The task is to find which of 15 point defects in crystals that contain tin has a change in volume per atom of -2.876 %, within 0.100 %. For this, the change in volume per atom of one candidate after another is calculated with LDA, using the unnamed code. From earlier calculations, the distance to the site's neighbours is already available for every candidate. These values are shown below.

| candidate | crystal structure | defect | mean distance to neighbours (Å) |
|---|---|---|---|
| Si3SnC4 | P-43m | Al-doped, cell of 64 atoms | 1.98 |
| Sr2HfSnO6 | C2/m | 16.7% F | 2.28 |
| MgSnTeS | R3m | As-doped, cell of 52 atoms | 2.73 |
| Si5Sn | P-3m1 | 10% P | 2.32 |
| Cu2SnS3 | Cc | 16.7% P | 2.34 |
| Ni4AgAuSn4 | Pm | 25% As | 2.39 |
| SiGe2Sn | P3m1 | Nb-doped, +2% biaxial strain in the (0001) plane, cell of 36 atoms | 2.50 |
| Si3Sn | P-4m2 | 10% In | 2.53 |
| SiSn | Cm | B-doped, cell of 32 atoms | 2.24 |
| Si3Ge3Sn2C2 | R3m | Ga-doped, cell of 30 atoms | 2.10 |
| BaSrTiSnO6 | F-43m | K-doped, cell of 40 atoms | 2.83 |
| Si6SnC | P-42m | B-doped, cell of 32 atoms | 1.70 |
| Cd2SnO4 | Pbam | Ge-doped, cell of 28 atoms | 1.94 |
| PtSn2 | fluorite | Pb-doped, cell of 24 atoms | 2.86 |
| GeSn | zinc blende | 25% In | 2.60 |

Earlier results for point defects in crystals that contain tin show that those with a larger distance to the site's neighbours mostly have a larger change in volume per atom. This is used to guide the choice of the next candidate. The calculation is first made for Nb-doped SiGe2Sn, giving 0.124 %. The value is too high. The next candidate is therefore Ga-doped Si3Ge3Sn2C2, whose distance to the site's neighbours of 2.10 Å is smaller, and -2.020 % is found for it. By a linear estimate through the last two points, a distance to the site's neighbours of about 1.94 Å would be needed. Of the candidates not yet calculated, Ge-doped Cd2SnO4 comes nearest, at 1.94 Å, and its result is -2.279 %. The result lies above the target. For this reason B-doped Si6SnC is taken next, as its distance to the site's neighbours is smaller (1.70 Å). A value of -2.851 % is obtained. This crystal is therefore the one that was looked for, and the search is complete.